Using PBE0@PBE in GPAW, we calculate the ionisation energy of 12 sheets that contain selenium one after the other until one reaches 6.233 eV within 0.070 eV. Before these calculations, we relax the crystal structures with rev-vdW-DF2.

The starting point is the band gap of each candidate, which earlier calculations supply as follows.

| candidate | form | band gap (eV) |
|---|---|---|
| SnSe | 2 layers | 1.85 |
| PbSeO3 | single layer | 5.61 |
| Sb2Se3 | 2 layers | 1.84 |
| MoTeSe | 2 layers | 1.80 |
| ZrSeS | 2 layers | 2.18 |
| GaSe | 2 layers | 2.83 |
| GeSnSeS | 2 layers | 1.91 |
| WSe2 | 2 layers | 2.50 |
| W2SeS3 | 2 layers | 2.49 |
| PbSe | single layer | 2.56 |
| Pb2TeSe | single layer | 1.83 |
| WMoTe2Se2 | single layer | 2.40 |

Earlier results for sheets that contain selenium show that those with a larger band gap mostly have a higher ionisation energy. This guides the choice of candidates. For PbSeO3, our first candidate, the calculation yields 7.202 eV. We are above the target and move to GaSe, whose band gap of 2.83 eV is smaller. This gives 6.209 eV. Here the result agrees with the target of 6.233 eV, which identifies this crystal as the one sought.